Dependence of the density of ZrGeO4 (Cmmm) on pressure

Problem: find the pressure at which the density of ZrGeO4 (Cmmm) reaches 5.667 g/cm³ within 0.008 g/cm³. The density is calculated with PW91 in Quantum ESPRESSO 7.5. Only the settings 0, 1.5, 3, 4.5 and 6 GPa can be computed.

A first calculation at 0 GPa returns 5.510 g/cm³. It is known that pressure raises the density. With the present value too low, the next run uses 1.5 GPa and gives 5.551 g/cm³.

From the last two runs a linear estimate gives about 5.7 GPa, so the next run is at 6 GPa, the nearest setting to it. It returns 5.667 g/cm³. The tolerance is met, and no further runs are needed. The search took three runs.